Which of 14 crystals that contain indium has a band gap of 0.8 eV, within 0.1 eV? You calculate the band gap for one candidate at a time with HSE06@PBE in GPAW 26.7.0. All calculations use geometries relaxed beforehand with PBE. Here is the known mean atomic mass of each candidate.

| candidate | mean atomic mass (u) |
|---|---|
| InAlN2 (Pm) | 42.5 |
| YAl2InO6 (R3) | 35.4 |
| Ga3In3AsP5 (Cm) | 65.3 |
| AlIn4P5 (I-4) | 64.1 |
| InAuS3 (C2/c) | 81.6 |
| AlIn3N4 (Pmc2_1) | 53.4 |
| KInBP2HO9 (P-1) | 24.8 |
| Ga2InBiO6 (R3) | 55.9 |
| CsInTeSe (Fmmm) | 113.6 |
| Ga2InBN4 (Cm) | 40.1 |
| Mg3In2N4 (C2/c) | 39.8 |
| AlGa2In3P6 (Pm) | 58.1 |
| InBSbP (P3m1) | 69.6 |
| Al3Ga4InO12 (P-3m1) | 33.3 |

Earlier results for crystals that contain indium show that a higher mean atomic mass mostly goes with a smaller band gap. We use this to choose the next candidate.

For Mg3In2N4, the first candidate, you obtain 1.1 eV. The value is too high. Next is InAlN2, whose mean atomic mass of 42.5 u is higher, and the result is 1.9 eV. With InAlN2, the value moves the wrong way. The mean atomic mass does not tell the whole story, so you keep searching. Since the value exceeds the target, AlGa2In3P6 comes next, with a higher mean atomic mass of 58.1 u. It gives 1.7 eV. Too high, so you choose InBSbP, whose mean atomic mass is higher at 69.6 u. The calculation gives 0.8 eV. That matches the target of 0.8 eV, and the search ends after four runs.